We look for the strain along [100] under uniaxial stress at which the uniaxial stress of InAu6Sb (Pmm2) reaches −0.53 GPa within 0.04 GPa, and answer this with r2SCAN calculations in the unnamed code. The available settings are -3, -1.5, +1.5 and +3 %, and no others.

The first run, at +1.5 %, gives 0.84 GPa. The value so far is too high. Since more stretching needs more tensile stress, the next run moves to −1.5 %, which gives −0.45 GPa.

The direction is right, but the step is too short. At −3 %, further along, the result is −0.55 GPa. The result meets the target within the tolerance, and the search stops after three runs.

All runs discussed above appear below, listed in the order in which they ran.

```
strain (%),uniaxial stress (GPa)
1.5,0.84
-1.5,-0.45
-3,-0.55
```